**A search of crystals with the wurtzite structure for a given elastic constant C13**

Among 15 crystals with the wurtzite structure, one is to be found whose elastic constant C13 equals 36 GPa within a tolerance of 2 GPa. The candidates are calculated one after another, with MACE-MPA-0 in MACE. Earlier calculations give the mean nearest-neighbour distance of the candidates, which is tabulated below.

| candidate | mean nearest-neighbour distance (Å) |
|---|---|
| InP | 2.59 |
| InBi | 2.94 |
| SnC | 2.19 |
| GaAs | 2.49 |
| MgTe | 2.82 |
| CdO | 2.22 |
| HgSe | 2.72 |
| BeSe | 2.26 |
| GaN | 1.96 |
| AlN | 1.90 |
| InAs | 2.68 |
| MgSe | 2.60 |
| GeSn | 2.65 |
| ZnS | 2.36 |
| BeO | 1.66 |

The selection is guided by earlier results for crystals with the wurtzite structure, in which a larger mean nearest-neighbour distance mostly accompanies a lower elastic constant C13.

The first candidate is BeSe, and its elastic constant C13 is found to be 46 GPa. As the result is too high, GaAs is taken next, its mean nearest-neighbour distance of 2.49 Å being larger. The calculation gives 33 GPa. A straight-line estimate gives a mean nearest-neighbour distance of approximately 2.44 Å for the target. Of the candidates left, ZnS lies nearest, at 2.36 Å, and a value of 37 GPa is found. This crystal meets the target within the tolerance, and no further candidates are examined after three runs.